Goal: find the share of Zn replaced by Mg at which ZnO (rock salt) has a longitudinal speed of sound of 9.43 km/s (±0.20 km/s). All runs used PBE in VASP 6.6.1. Runs are only available at 0, 25, 50, 75 and 100 %.

First run at 0 %, result 6.12 km/s. The value from the first run, at the edge of the available settings, is too low. That leaves one direction only, and 50 % gives 7.37 km/s. That moved the right way but too little. At 75 % I get 8.25 km/s. Not far enough yet. Going further, to 100 %, gives 9.46 km/s. This hits the target: 9.46 km/s at 100 %, after four runs in total.